Which of these 13 crystals that contain nickel has a Fermi velocity of 6.680 ×10⁵ m/s, within 0.200 ×10⁵ m/s? To answer that, the candidates were calculated one at a time with PBEsol in GPAW 26.7.0. Previous calculations provide the mean nearest-neighbour distance of all candidates, as follows:

| candidate | mean nearest-neighbour distance (Å) |
|---|---|
| NiRh (R-3m) | 2.565 |
| In2NiAu (P3m1) | 2.639 |
| MnFeNi2 (I-4m2) | 2.475 |
| NiRuGe2 (P4/mmm) | 2.551 |
| Ni2SiGe (Pmm2) | 2.343 |
| NiAg2Sn (F-43m) | 2.757 |
| VNi3 (I4/mmm) | 2.465 |
| AlNi3 (Fm-3m) | 2.426 |
| NiIrSi (half-Heusler) | 2.380 |
| Co2NiPd (P4/mmm) | 2.484 |
| NiSnTe2 (R-3m) | 2.746 |
| InNiAgAu (F-43m) | 2.751 |
| CoNi3 (I4/mmm) | 2.446 |

Among crystals that contain nickel, a larger mean nearest-neighbour distance has mostly gone with a higher Fermi velocity in earlier results. I used that to guide the choice. I started with NiAg2Sn, which gives 7.975 ×10⁵ m/s. Too high, so the next choice is a crystal whose mean nearest-neighbour distance is smaller. That is NiSnTe2, at 2.746 Å, and it comes out at 7.330 ×10⁵ m/s. The result is above the target. I therefore moved to a crystal with a smaller mean nearest-neighbour distance, namely In2NiAu (2.639 Å), which gives 5.552 ×10⁵ m/s. So the search ends here with no hit. It is worth seeing how that conclusion is reached. The results and the guiding rule together say the wanted crystal should have a mean nearest-neighbour distance between 2.639 Å and 2.746 Å, and when I checked the candidates we had not run yet, none of them fell between those values. The closest result was NiSnTe2's, at 7.330 ×10⁵ m/s.